# Determination of the strain along [001] under uniaxial stress at which TaNO (P2_1/c) attains a specified volume per atom

For TaNO (P2_1/c), runs with r2SCAN in VASP 6.6.1 were used to locate the strain along [001] under uniaxial stress that gives a volume per atom of 10.517 Å³ ± 0.010 Å³. Calculations are available only at the following settings: -3.6, -2.4, -1.2 and 0 %.

The run at 0 %, the first of the series, gives 10.720 Å³. As stretching a crystal usually gives it more volume, and the value obtained so far was too high, the search continued with -1.2 %. The result was 10.651 Å³. A linear estimate from the last two results places the target near -3.5 %. The closest setting, -3.6 %, gives 10.511 Å³. The search therefore ends, having required three runs in total.